# Screening crystals that contain silver for a target maximum zone-centre phonon frequency without LO shift

Out of 9 crystals that contain silver, we want the one with a maximum zone-centre phonon frequency without LO shift of 313 cm⁻¹, within 6 cm⁻¹. Calculations use PBE in VASP and treat one candidate at a time. The following table gives the known mean atomic mass of each candidate.

```
candidate           mean atomic mass (u)
Al2CuAg (Imm2)                      56.3
Al2CuAg (P-6m2)                     56.3
NaAg3Cl4 (P-43m)                    61.1
MnAl2Ag (P4/mmm)                    54.2
TaNbAg2O6 (R3)                      58.6
LaMgAg2 (Heusler)                   94.7
AgSn3 (Cu3Au type)                 116.0
CuAg3Sn4 (P-3m1)                   107.7
MgAgP (P-62m)                       54.4
```

Previous results for crystals that contain silver indicate that the maximum zone-centre phonon frequency without LO shift is mostly lower when the mean atomic mass is higher. That helps us choose among the candidates. Our first candidate, Al2CuAg (P-6m2), gives 275 cm⁻¹. The result is below target, so MnAl2Ag, with a lower mean atomic mass of 54.2 u, is next. It gives 313 cm⁻¹. So this is the crystal we were looking for.